Search for a target band gap among crystals of space group P1

We looked for a band gap of 4.2 eV, within 0.1 eV, among 14 crystals of space group P1. One candidate at a time was calculated with SCAN in VASP. The calculations used structures that had previously been relaxed with r2SCAN. For all candidates, the mean atomic mass is known in advance, as listed below.

```
candidate	mean atomic mass (u)
Zn4TeSe2S	72
PdPt3Te7Se	139
Si6Ge3Sn3N16	35
Cd4TeSe2S	96
Al2In4B2Sb3As5	80
Hf3TiSe8	101
Al2GaInSbP3	57
Al2GaInSbN3	50
HfTiV2O8	38
CuAsN2	42
CdHg4Te4Se	150
Li4AlGa3O8	24
HfTi3Se8	79
Hf3Si6Ge3N16	41
```

In earlier results for crystals of space group P1, crystals whose mean atomic mass is higher mostly have a smaller band gap. We rely on this trend when selecting candidates.

We started with HfTiV2O8, which gave 0.3 eV.

To raise the result, the next candidate needed a lower mean atomic mass. Li4AlGa3O8, with 24 u, gave 4.3 eV.

It is therefore the crystal that was looked for. The search required two runs.